Which of 12 crystals that contain antimony has a minimum direct gap of 1.96 eV, within 0.07 eV? The minimum direct gap is calculated with WC in GPAW, one candidate at a time. The calculations were performed on structures previously relaxed at the PBEsol level.

Each candidate is listed with its mean atomic mass, which is known beforehand.

\begin{tabular}{lrr}
\hline
candidate & structure & mean atomic mass (u) \\
\hline
Cd2Sb2O7 & Fd-3m & 52.76 \\
AlIn2Sb3 & I-4m2 & 103.65 \\
Al4GaSb5 & Imm2 & 78.65 \\
Al4SbAs2P & Pm & 51.31 \\
NbSbO4 & P2\_1/c & 46.44 \\
Al2GaSb3 & P3m1 & 81.49 \\
Ta2SbAsO8 & P1 & 57.21 \\
Al2GaSb2As & Cm & 73.69 \\
V2SbAsO8 & P1 & 35.55 \\
Nb2SbAsO8 & P1 & 42.54 \\
Al2GaIn2Sb5 & Imm2 & 96.21 \\
Sr2NbSbO6 & Pmm2 & 48.59 \\
\hline
\end{tabular}

The choice is guided by earlier results for crystals that contain antimony, in which the minimum direct gap is mostly smaller where the mean atomic mass is higher.

The search is begun with Al2GaIn2Sb5, for which 0.30 eV is obtained.

Too low a value calls for a lower mean atomic mass, and NbSbO4, with 46.44 u, is calculated next, yielding 2.03 eV.

The search is ended here, since this crystal is the one sought. It was found after two runs.